We have 15 crystals that contain silicon and want one whose band gap is 3.82 eV, plus or minus 0.20 eV. One candidate at a time, we calculate it with WC in SIESTA.

We can start from what earlier calculations tell us, namely the mean nearest-neighbour distance of each candidate:

| candidate | structure | mean nearest-neighbour distance (Å) |
|---|---|---|
| Si5Ge3 | P-43m | 2.39 |
| ZnCu2SiS4 | I-4 | 2.21 |
| SiGe4Sn3 | Cm | 2.53 |
| MgSiO3 | Cmcm | 1.86 |
| Co4RuSi10 | C2/m | 2.29 |
| NbSi2 | I4/mmm | 2.68 |
| Si3N4 | I-43d | 1.75 |
| ZnAg6Si | Pmm2 | 2.75 |
| Co3Ni2Si10 | I4/mmm | 2.31 |
| ZnSiO3 | C2/m | 1.77 |
| Zr3Nb5Si8 | Pm | 2.54 |
| Na2SiO3 | Cmc2_1 | 1.86 |
| SiSn | zinc blende | 2.61 |
| ZrNiSi2 | P4/mmm | 2.70 |
| SiGe | P-6m2 | 2.39 |

Earlier results for crystals that contain silicon show that those with a larger mean nearest-neighbour distance mostly have a smaller band gap. That gives us a way to choose the next candidate.

First we calculate Si5Ge3. The result is 0.44 eV. Too low. We go to a smaller mean nearest-neighbour distance and take ZnSiO3, whose mean nearest-neighbour distance is 1.77 Å. That gives 2.92 eV. Since that's too low, we look for a smaller mean nearest-neighbour distance. For Si3N4 the mean nearest-neighbour distance is 1.75 Å, and the result is 3.87 eV. So this crystal is the match, and the search ends after three runs.